Searching zinc-doped crystals for a target maximum gap near the Fermi level

This search goes through 9 zinc-doped crystals to find one with a maximum gap near the Fermi level of 2.0 eV within 0.1 eV. Candidates are calculated one by one using PBEsol in the unnamed code.

Here are the changes in volume per atom of the candidates, all from earlier calculations.

| candidate | crystal structure | defect | change in volume (%) |
|---|---|---|---|
| GeO2 | P3_121 | Zn-doped, cell of 27 atoms | 1.11 |
| LiAlO2 | P4_12_12 | Zn-doped, cell of 32 atoms | 2.91 |
| LiAl10CuO16 | P2/m | Zn-doped, cell of 28 atoms | 1.14 |
| AlIn3P4 | P-42m | Zn-doped, −2.4% biaxial strain in the (001) plane, cell of 32 atoms | −0.14 |
| TlS | I4/mcm | Zn-doped, cell of 32 atoms | −2.88 |
| GaIn3P4 | Cm | Zn-doped, cell of 32 atoms | −1.80 |
| Al3In3SbAs3P2 | P31m | Zn-doped, cell of 36 atoms | −0.46 |
| Ga2TeSe2 | I4_1md | Zn-doped, cell of 40 atoms | −0.59 |
| Ga3InCu4O8 | P2/m | Zn-doped, cell of 32 atoms | 1.39 |

The choice is guided by what earlier results show for zinc-doped crystals: where the change in volume per atom is larger, the maximum gap near the Fermi level is mostly larger as well.

Our first candidate, Zn-doped LiAlO2, gives a maximum gap near the Fermi level of 3.9 eV.

We are above the target. The next crystal, Zn-doped AlIn3P4, has a smaller change in volume per atom (−0.14 %) and gives 1.2 eV.

From a straight line through the last two results, the target should sit at a change in volume per atom of about 0.76 %. Zn-doped GeO2, with 1.11 %, is the nearest remaining candidate and gives 2.8 eV.

After three runs, the search ends without a match. Going by the results so far and the rule we used to choose candidates, the crystal we want should have a change in volume per atom between −0.14 % and 1.11 %, but none of the untried candidates falls in that range. The closest result was the one for Zn-doped GeO2, at 2.8 eV.